Among 10 crystals of space group Imma, one is sought whose band gap equals 1.2 eV within 0.1 eV. The candidates are calculated one after the other with LDA in GPAW.

For each candidate, the formation energy has already been calculated. The values are as follows.

```
candidate,formation energy (eV/atom)
MgSn2O4,-2.05
BaSrO2,-2.88
TaNbC2,-0.68
MgCuAg,-0.11
ScAlN2,-1.83
AgPtPb,0.02
ZrSnS4,-1.03
MgZnCu,-0.22
MgSi2O4,-2.55
MgCuHg,-0.11
```

Among crystals of space group Imma, the band gap has in earlier results mostly fallen as the formation energy rises, and the search is guided accordingly.

The first candidate is AgPtPb, whose band gap comes out as 0.0 eV. The result lies below the target. The next choice is therefore MgSn2O4, whose formation energy of -2.05 eV/atom is lower. Its result is 0.8 eV. To raise the result, the search moves to a lower formation energy: BaSrO2, with -2.88 eV/atom, gives 1.9 eV. The last two results suggest, by a linear estimate, a formation energy of about -2.35 eV/atom. MgSi2O4 is closest among those left, at -2.55 eV/atom. It yields 1.2 eV. As this agrees with the target value of 1.2 eV within the tolerance, this crystal is the one sought.